### A search of crystals that contain barium for a given longitudinal speed of sound

Goal: a longitudinal speed of sound of 3.9 km/s, within 0.1 km/s, among 10 crystals that contain barium. Candidates are run singly with r2SCAN in VASP.

The candidates and their volumes per atom, from earlier calculations:

```
candidate	volume per atom (Å³)
Ba2TiMoO6 (Fm-3m)	13.0
Ba6SiGeO2 (P4/mmm)	30.9
Ba2AlOsSe6 (Fm-3m)	25.2
Ba2AlOsS6 (Fm-3m)	21.6
Ba2CoWO6 (Fm-3m)	13.2
Ba2ZrTiO6 (Fm-3m)	13.8
Ba2TaAlO6 (P4/mmm)	12.9
Ba2NiWO6 (Fm-3m)	13.2
BaH2 (Pnma)	18.4
Ba2AlOsO6 (Fm-3m)	12.4
```

Among crystals that contain barium, a larger volume per atom has mostly gone with a lower longitudinal speed of sound in earlier results. The search uses this to choose candidates.

1. Starting with Ba2ZrTiO6, the calculated longitudinal speed of sound is 7.2 km/s.
2. The result is above target. Next is Ba6SiGeO2, with a larger volume per atom of 30.9 Å³, giving 3.9 km/s.

The target is met within the tolerance, and this crystal ends the search.